Finding the biaxial strain in the (0001) plane at which Zn3Cd3Se2S4 (P3m1) reaches a set density

The question is at which biaxial strain in the (0001) plane the density of Zn3Cd3Se2S4 (P3m1) comes to 4.75 g/cm³, within 0.01 g/cm³. The runs use PBE in VASP. The available settings are -3, -2, -1 and 0 %. No other setting can be run.

First run at 0 %. Result: 4.69 g/cm³.

The value is too low. We know that stretching a crystal usually lowers its density. So we move to -1 %. The result is 4.75 g/cm³.

The result is close enough to the target. No further run is needed.